My goal was an effective hole mass of 3.491 mₑ for Li3PO4 (Pmn2_1), within 0.010 mₑ, by adjusting the strain along [001] under uniaxial stress. I did the calculations in VASP at the PBE level. Runs are possible only at 0, +0.8, +1.6 and +2.4 %.

Starting at 0 %, I got a value of 3.285 mₑ. The value from my first run was too low, and that run had used the last setting available in that direction. That left one side only, so I tried +1.6 % and got 3.416 mₑ. The last two runs, joined by a straight line, point to about +2.52 %. I went with +2.4 %, the closest I could do, which gave 3.494 mₑ. This meets the target of 3.491 mₑ within the tolerance, and I ended the search after three runs.